Calculations with SevenNet-l3i5 in SevenNet 0.13.0 determine at which biaxial strain in the (0001) plane the density of ScFeBi2O6 (R3) comes to 7.460 g/cm³ within 0.020 g/cm³. The available settings are limited to 0, +1, +2 and +3 %.

Our starting point is 0 %, with a result of 7.592 g/cm³. The current value is too high. Since stretching a crystal usually lowers its density, the next run uses +2 % and gives 7.409 g/cm³.

A straight line through the last two runs reaches the target at about +1.4 %. The nearest available setting is +1 %, which gives 7.503 g/cm³. No setting meets the tolerance. The target of 7.460 g/cm³ lies between the results for +1 % and +2 %, which are neighbouring settings, but neither result falls within the tolerance. The closer of the two is +1 %, with 7.503 g/cm³. A linear interpolation between the two results reaches the target at about +1.5 %.